**The hunt through films that contain arsenic for a given ionisation energy**

The goal is a crystal with an ionisation energy of 5.82 eV, within 0.03 eV, from a pool of 12 films that contain arsenic. Calculations with HSE06, run in the unnamed plane-wave code, check the candidates one by one. All geometries had first been relaxed with r2SCAN, a different method from the one used here.

Earlier calculations supply one number per candidate, the band gap:

| candidate | crystal structure | film | band gap (eV) |
|---|---|---|---|
| FeAsSe(010) | P2_1/c | 14.5 Å | 0.362 |
| In2AgAsSe2(100) | I-4m2 | 8.5 Å | 0.513 |
| In2CuAsSe2(100) | I-4m2 | 4.2 Å | 1.419 |
| Al3InBAs5(11-20) | R3m | 7.9 Å | 1.591 |
| BiAsSe(110) | Pnma | 7.0 Å | 0.730 |
| BaHfAs2(11-20) | R-3m | 4.0 Å | 1.625 |
| CuSiAsS(11-20) | R3m | 3.8 Å | 1.994 |
| Ga2AgAsSe2(100) | I-4m2 | 8.0 Å | 0.405 |
| Ga3InSb2As2(11-20) | P3m1 | 10.7 Å | 1.182 |
| In6SbAs2P3(10-10) | P31m | 6.5 Å | 1.513 |
| Al2CuAsSe2(100) | I-4m2 | 7.9 Å | 0.809 |
| AlGa4As5(11-20) | R3m | 8.0 Å | 1.677 |

The search is guided by earlier results for films that contain arsenic, in which a larger band gap usually came with a higher ionisation energy. For Ga3InSb2As2(11-20), the first candidate, the result is 5.02 eV. The result lies below the target. We move to a crystal with a larger band gap, CuSiAsS(11-20) (1.994 eV), and get 5.83 eV. The value lies within the tolerance, which makes this crystal the answer to the search.